We have 11 crystals that contain hafnium. We look for one with a density of 9.269 g/cm³, within 0.200 g/cm³. Each candidate is calculated separately with MACE-MPA-0, using MACE 0.3.16. The table lists the known mean atomic mass of each candidate.

| candidate | structure | mean atomic mass (u) |
|---|---|---|
| ZrHf2C3 | P2_1/m | 80.71 |
| BaLa2HfO6 | R32 | 68.96 |
| ZrHfSn2O6 | P4/mmm | 60.31 |
| Hf2SiC | Imm2 | 99.27 |
| HfMo2N3 | P-3m1 | 68.74 |
| ZrHfO4 | R-3m | 55.62 |
| Hf2WSiO8 | P3m1 | 58.07 |
| Ca2HfRuO6 | C2/m | 45.57 |
| ZrHf2TiO8 | I-42m | 52.01 |
| HfWCN | P3m1 | 97.09 |
| HfNb3C2N2 | P-6m2 | 63.66 |

To choose, we look at earlier results for crystals that contain hafnium. There, a higher density mostly goes with a higher mean atomic mass. The first candidate is HfWCN. Its density comes out as 14.411 g/cm³. The value is above the target. The next candidate should have a lower mean atomic mass. We take HfMo2N3, whose mean atomic mass is 68.74 u. The result is 10.580 g/cm³. A straight line through the last two results puts the target at a mean atomic mass of about 59.04 u. Of the crystals left, Hf2WSiO8 comes nearest, with 58.07 u. It gives 3.711 g/cm³. We are too low. A crystal with a higher mean atomic mass should help. HfNb3C2N2 has 63.66 u and gives 9.330 g/cm³. This crystal is the one we were looking for.